## Matching a desired electron affinity within a set of films that contain vanadium

The question here is which of 12 films that contain vanadium has an electron affinity of 5.674 eV, within 0.100 eV. The electron affinity is calculated one candidate at a time with r2SCAN in the unnamed plane-wave code.

The following table lists the mean nearest-neighbour distance of each candidate, taken from earlier calculations.

| candidate | crystal structure | film | mean nearest-neighbour distance (Å) |
|---|---|---|---|
| YVO4(101) | I4_1/a | 13.7 Å | 1.805 |
| VTlO3(010) | Pbcm | 21.9 Å | 1.902 |
| V2O5(100) | Pmmn | 7.1 Å | 1.662 |
| NbVO4(110) | I4_1md | 4.7 Å | 1.861 |
| VCoSi(110) | half-Heusler | 11.5 Å | 2.274 |
| Mg2V2O7(110) | C2/m | 5.0 Å | 1.760 |
| VTl2CS(11-20) | P-6m2 | 3.5 Å | 2.290 |
| HfVO4(010) | Cmmm | 6.6 Å | 1.905 |
| V2Cd2O7(110) | C2/m | 5.5 Å | 1.792 |
| Nb3VC2(11-20) | P3m1 | 9.3 Å | 2.081 |
| VSbO4(100) | I-4m2 | 3.9 Å | 1.794 |
| Ca2VN3(001) | C2/c | 17.2 Å | 1.981 |

Since earlier results for films that contain vanadium show that a larger mean nearest-neighbour distance mostly goes with a smaller electron affinity, the mean nearest-neighbour distance serves as a guide in this search. For VSbO4(100), the first crystal calculated, the result is 4.356 eV. This is too low, so a crystal with a smaller mean nearest-neighbour distance is next: V2O5(100), whose mean nearest-neighbour distance is 1.662 Å. It gives 5.687 eV. This crystal therefore meets the requirement, which completes the search.